We want to find the biaxial strain in the (001) plane at which the band gap of TiO2 (I4_1/amd) comes to 2.43 eV, to within 0.02 eV, and use WC calculations in GPAW for this purpose. The calculations can only be run at the following settings: -3, -2, -1 and 0 %.

We start at -1 % and obtain 2.20 eV. That is too low, and a single run does not show which way to move, so a second run follows at -3 %. It gives 2.44 eV. The result therefore meets the target of 2.43 eV within the tolerance, and we end the search. If we interpolate between the runs, the value 2.43 eV itself is reached at roughly -2.92 %.